# A search among crystals that contain tungsten for a prescribed minimum direct gap

Which of 10 crystals that contain tungsten has a minimum direct gap of 1.194 eV (tolerance 0.010 eV)? Candidates are evaluated sequentially with LDA in GPAW 26.7.0. All structures had been relaxed with r2SCAN+D3(BJ) prior to these calculations. Known values of mean atomic mass for all candidates are as follows.

\begin{tabular}{lrr}
\hline
candidate & structure & mean atomic mass (u) \\
\hline
WMoSe4 & Pmma & 99 \\
W2MoSe2S4 & Cm & 83 \\
W2TeS3 & C2/m & 99 \\
W2Se3S & Pmn2\_1 & 106 \\
WMoS4 & P-6m2 & 68 \\
W2SeS3 & Pmm2 & 90 \\
WSeS & P6\_3mc & 98 \\
WTeSe & P6\_3mc & 130 \\
W2Mo2Te5S3 & Pm & 108 \\
W2Se3S & P3m1 & 106 \\
\hline
\end{tabular}

The selection is guided by earlier results for crystals that contain tungsten: in these, the minimum direct gap mostly falls as the mean atomic mass rises.

1. The first calculation, for W2Mo2Te5S3, yields 0.879 eV.
2. The last value lies below the target. Moving to a lower mean atomic mass, W2SeS3 (90 u) is calculated, and 1.313 eV is obtained.
3. A linear estimate in mean atomic mass gives about 95 u. The best match left is WSeS (98 u), with 1.648 eV.
4. The rule of thumb fails for WSeS, showing that mean atomic mass is an incomplete guide. Further candidates are evaluated. The next candidate, W2Se3S (Pmn2_1), has a higher mean atomic mass of 106 u, chosen because the last result was too high. Its result is 1.188 eV.

This is the crystal that was sought, and the search ends.